Here the pressure is varied until the calculated lattice parameter c of GaIn2As2N (P3m1) lies within 0.0070 Å of 9.9179 Å. All runs use PBE in VASP. Runs are possible only at the following settings: 0, 1.5, 3, 4.5 and 6 GPa.

At 1.5 GPa, the starting point, the result is 10.0190 Å.

It is known that pressure usually shortens the lattice parameters. With the value so far too high, the workflow continues on the side this indicates and calculates 3 GPa, which yields 9.9808 Å.

A linear estimate based on the last two runs gives about 5.5 GPa, and the run at the nearest available setting, 6 GPa, results in 9.9210 Å.

With this, the target of 9.9179 Å is met within the tolerance, and no further runs are needed.